**Finding the strain along [100] under uniaxial stress that gives Co3Cu3Sn2 (Pmm2) the wanted maximum atomic spin moment**

We seek the strain along [100] under uniaxial stress at which Co3Cu3Sn2 (Pmm2) attains a maximum atomic spin moment of 1.078 μB to within 0.005 μB, determining it through PBE calculations in FLEUR. Structural relaxation preceded the calculations and was performed with PBEsol. It should be kept in mind that the available settings are limited to -2.4, -1.2, 0, +1.2 and +2.4 %.

At +2.4 %, the initial calculation yields 1.105 μB. A value that is too high at the very end of the range leaves only the settings on one side to be tried, and the search accordingly moved to 0 %, where the result was 1.060 μB. On a linear estimate the target lies at about +1.0 %, and at +1.2 %, the nearest setting available, one obtains 1.080 μB. As this result falls within the tolerance around the target of 1.078 μB, the search stopped at this point.